At which biaxial strain in the (010) plane does MgPdTe4 (P2_1/c) have a strain normal to the plane of -0.49 %? Tolerance 0.10 %. Runs use PET-MAD-S 1.6 in UPET 0.3.1. We can compute at -1, -0.5, +0.5 and +1 % and at no other settings.

Initial setting -1 %. Got 1.05 %. -0.5 % is next, because a crystal that is stretched in a plane usually gets thinner across it and the value so far is too high. It gives 0.47 %. A line through the last two points hits the target near +0.33 %. Closest option is +0.5 %. Got -0.54 %. This is within the tolerance of the target. The search ends.